Among 13 crystals that contain silicon, we look for one whose density comes to 6.24 g/cm³, allowing 0.30 g/cm³. The density is obtained with r2SCAN in the unnamed plane-wave code, candidate by candidate. The table below lists the mean atomic mass of each candidate, which is already known.

```
candidate	structure	mean atomic mass (u)
CdAu2SiTe4	I-42m	130.60
Mg4SiSn3N8	P3m1	37.09
ZrTiMo2Si4	Pmm2	55.42
ZrSiC2	P6_3mc	35.83
W2SiB	P-6m2	101.64
ScPdSi	P-62m	59.82
Ni3Si	Cu3Au type	51.04
PdPt7Si7Ge	Pm	108.83
Ni5SiAs	P4/mmm	56.64
Ge2SiN4	Pm	32.77
Co3PtSi8	C2/m	49.71
TiVSi2	P4/mmm	38.74
ZrTa3Si4	Pmmm	93.30
```

Earlier results for crystals that contain silicon show that those with a higher mean atomic mass mostly have a higher density. This trend guides the choice of candidates.

The first candidate is PdPt7Si7Ge, whose density comes out at 11.88 g/cm³. This is too high, so a crystal with a lower mean atomic mass comes next: TiVSi2, with 38.74 u. It gives 4.18 g/cm³. Drawing a straight line through the last two points, one expects the target at a mean atomic mass of roughly 57.49 u. The nearest remaining crystal is Ni5SiAs, with 56.64 u, which yields 8.13 g/cm³. Fitting a straight line to the last two results gives about 48.08 u as the mean atomic mass for the target. With 49.71 u, Co3PtSi8 is the nearest candidate left, and it comes out at 6.23 g/cm³. Here the target of 6.24 g/cm³ is met, and the crystal in question has been found after four runs.